### Search over strain along [0001] under uniaxial stress for a set mean nearest-neighbour distance in Al2O3 (R-3)

The aim is to find the strain along [0001] under uniaxial stress at which the mean nearest-neighbour distance of Al2O3 (R-3) reaches 1.8560 Å, to within 0.0004 Å. Calculations with PBEsol in the unnamed plane-wave code are used for this. No settings other than -1, 0, +1 and +2 % are available for calculation.

The first run, at 0 %, gives 1.8532 Å. +1 % is chosen next because the value is too low and stretching a crystal usually moves its atoms apart. It gives 1.8560 Å. That is close enough to 1.8560 Å, and the search finishes here.